This search aims to find which of 11 crystals that contain barium reaches a bulk modulus of 160.83 GPa, to within 2.00 GPa. The calculations use MACE-MPA-0+D3(BJ) in MACE, one crystal after another.

The table below gathers the formation energy of each candidate, taken from earlier calculations.

```
candidate   structure  formation energy (eV/atom)
BaSrHf2O6       Fm-3m                     -3.6147
BaCaZr2O6       Fm-3m                     -3.3765
BaSrTi2O6       Fm-3m                     -3.3454
Ba2GdSbO6       Fm-3m                     -2.9125
Ba2ZrPdO6       Fm-3m                     -2.5309
BaLaGaO4         I4mm                     -2.8862
Ba2YTaO6       P4/mmm                     -3.3331
BaTiSO2        P4/mmm                     -2.5970
BaSrZrTiO6       Pmm2                     -3.3935
BaSrZr2O6       Fm-3m                     -3.4477
Ba2ZrPbO6       Fm-3m                     -2.7124
```

For crystals that contain barium, previous calculations show that those with a higher formation energy usually have a lower bulk modulus, and the search makes use of this trend. The calculation begins with Ba2YTaO6 and returns 136.96 GPa. Since the value is below the target, the search moves to a crystal with a lower formation energy, namely BaSrHf2O6 (-3.6147 eV/atom), which gives 167.75 GPa. On a linear estimate from the last two results, the target lies at a formation energy near -3.5514 eV/atom. BaSrZr2O6, with -3.4477 eV/atom, is the closest of the remaining crystals and gives 159.12 GPa. The result sits close enough to the target to settle the matter, and the search ends with this crystal after three runs.